Point defects in crystals that contain silicon: selection by change in volume per atom

Task: find which of 11 point defects in crystals that contain silicon has a change in volume per atom of 2.8 %, within 0.2 %. The change in volume per atom is calculated for one candidate at a time with LDA in CP2K.

The candidates and their distances to the site's neighbours, as obtained in earlier calculations, are listed here.

| candidate | crystal structure | defect | mean distance to neighbours (Å) |
|---|---|---|---|
| CdSiP2 | I-42d | 10% Zn | 2.3756 |
| Si5Ge7 | P3m1 | 20% P | 2.3623 |
| Si5Sn | P3m1 | B-doped, cell of 24 atoms | 2.0864 |
| Si5Ge2SnC2 | R3m | 25% B | 2.0649 |
| Si3Ge3SnC | Pm | 8.33% As | 2.4501 |
| Si4SnC5 | P3m1 | In-doped, cell of 40 atoms | 2.1114 |
| Si4Ge7Sn | P3m1 | Bi-doped, cell of 36 atoms | 2.7337 |
| SiGe2Sn | P-4m2 | 12.5% B | 2.1248 |
| Ti2Si3Ge | C222 | 16.7% Ga | 2.6783 |
| Si2GeC | P3m1 | 12.5% B | 2.0225 |
| SiGe5Sn2 | R3m | 25% Bi | 2.7506 |

In earlier results for point defects in crystals that contain silicon, distances to the site's neighbours and changes in volume per atom mostly moved in the same direction: a larger distance to the site's neighbours, a larger change in volume per atom. This trend guides the selection here.

1. The first candidate is Ti2Si3Ge with 16.7% Ga. Its change in volume per atom comes out as 1.8 %.
2. This is too low, so a crystal with a larger distance to the site's neighbours is next: SiGe5Sn2 with 25% Bi, with 2.7506 Å. It gives 2.7 %.

That matches the target of 2.8 %, so this crystal is the one sought. The search is complete after two runs.